This section looks at the minimum direct gap of MgCdS2 (P3m1). We look for the pressure where it equals 2.345 eV, within 0.020 eV. All runs use WC in SIESTA. The runs are limited to 0, 2, 4 and 8 GPa.

We begin with a run at 0 GPa. It gives 2.026 eV. The search started at one end of the range, and the result was too low. That leaves only the settings on one side. I chose 2 GPa for the next run. The result was 2.118 eV.

From the last two runs, a straight line puts the target near 6.9 GPa. We use 8 GPa, which is nearest. This gives 2.355 eV. So the target of 2.345 eV is met within the tolerance. It took three runs.